To identify which of 13 crystals of space group P4/mmm had a density of 6.6 g/cm³ within 0.4 g/cm³, the candidates were calculated individually with PBEsol in the unnamed code. For all candidates, the mean atomic mass was available beforehand. The values are listed below.

| candidate | mean atomic mass (u) |
|---|---|
| Fe5Pd4Pt | 90 |
| MgCoNi2C | 43 |
| AgIr2W | 169 |
| CsKICl | 84 |
| CdPtTeSe | 129 |
| HfSF2 | 62 |
| Ba2ZrGeO6 | 53 |
| Al4CuIr5 | 113 |
| ZnNiCu2 | 63 |
| TaMoCN | 76 |
| TaVAl6 | 49 |
| SrTa2PbO6 | 75 |
| ZrHfV2N4 | 53 |

Among crystals of space group P4/mmm, a higher mean atomic mass had been found mostly to go with a higher density in earlier results. The search made use of this trend. ZnNiCu2 was calculated first, and its density was found to be 9.1 g/cm³. As the value exceeded the target, the next candidate was MgCoNi2C, whose mean atomic mass was lower at 43 u. The result was 6.7 g/cm³. With this result the search was complete, as the crystal met the target.